To find the share of Ga replaced by Pb that gives Ga3SbAs2 (P3m1) a distance to the site's neighbours of 2.58 Å (within 0.01 Å), I ran a series of PBE calculations in VASP. Runs can be set up at 0, 3.7, 8.33 and 16.67 %, but not at any setting other than these.

At 3.7 % the result is 2.81 Å.

That is too high, and from one run alone it is not clear which way to go, so a second run is made at 8.33 %. It gives 2.82 Å.

The result got further from the target, so I switched direction and tried 0 %, which gives 2.58 Å.

That falls within the tolerance around the target, which ends the search.